For Ag2I3 (R-3c), we look for the pressure that gives a density of 6.380 g/cm³ within 0.060 g/cm³. The density is calculated with PBE, using VASP. For this question, the set of allowed settings is fixed: 0, 2, 4 and 8 GPa.

The first run, at 0 GPa, gives 6.016 g/cm³. The next run uses 4 GPa and gives 6.706 g/cm³. This choice follows from two facts: the value so far is too low, and pressure raises the density. A linear estimate from the last two runs puts the target near 2.1 GPa. We use the closest available setting, 2 GPa. It gives 6.383 g/cm³. This result is within the tolerance, and the search ends after three runs.

The table below lists all runs described above, in the order in which they were made.

| pressure (GPa) | density (g/cm³) |
|---|---|
| 0 | 6.016 |
| 4 | 6.706 |
| 2 | 6.383 |